Screening of point defects in crystals that contain hafnium for a target defect formation energy

This record covers a search among 10 point defects in crystals that contain hafnium for a defect formation energy of 4.115 eV within 0.300 eV. The defect formation energy of each candidate was calculated individually, using SevenNet-0 in SevenNet. From earlier calculations, the maximum shift of a host atom was available for every candidate:

\begin{tabular}{lrrr}
\hline
candidate & crystal structure & defect & max. shift of a host atom (Å) \\
\hline
HfTiN2 & Cm & Hf vacancy (site 3 of 3), cell of 23 atoms & 0.13 \\
HfIrRu2O8 & Pmmm & O vacancy (next to 2 Hf and 1 Ir), cell of 23 atoms & 0.15 \\
Hf3CN2 & I4/mmm & N-on-C antisite, cell of 30 atoms & 0.03 \\
ZrHfTiN3 & Imm2 & Ti-on-Hf antisite, cell of 30 atoms & 0.05 \\
ZrHf3Nb2N6 & P3m1 & N vacancy (site 1 of 6), cell of 35 atoms & 0.06 \\
Ba3HfPb2O9 & P4/mmm & O vacancy (site 4 of 4), cell of 29 atoms & 0.49 \\
Ba3HfTi2O9 & Cm & Ba vacancy (site 1 of 3), cell of 29 atoms & 0.27 \\
ZrHfO4 & I4\_1/a & Zr interstitial, cell of 25 atoms & 0.44 \\
ZrHf3O8 & I-42m & O vacancy (next to 1 Hf and 1 Zr), cell of 23 atoms & 0.24 \\
HfNb3Al2C2 & P3m1 & Al vacancy (next to 6 Al and 6 Nb), cell of 31 atoms & 0.02 \\
\hline
\end{tabular}

Previous results for point defects in crystals that contain hafnium had shown that a larger maximum shift of a host atom was mostly accompanied by a higher defect formation energy, and the next pick was based on this.

The search started with the Al vacancy in HfNb3Al2C2, which gave 2.334 eV. To bring the value up, a larger maximum shift of a host atom was needed. The Hf vacancy in HfTiN2, at 0.13 Å, was calculated and returned 3.300 eV. A straight-line estimate through the two latest results pointed to a maximum shift of a host atom near 0.22 Å. Among the candidates left, the O vacancy in ZrHf3O8 (0.24 Å) was closest. Its result was 6.505 eV. A linear estimate from the last two results placed the target near a maximum shift of a host atom of 0.16 Å. The closest remaining candidate, the O vacancy in HfIrRu2O8 at 0.15 Å, returned 3.974 eV. The requirement was met, and no further crystals were examined.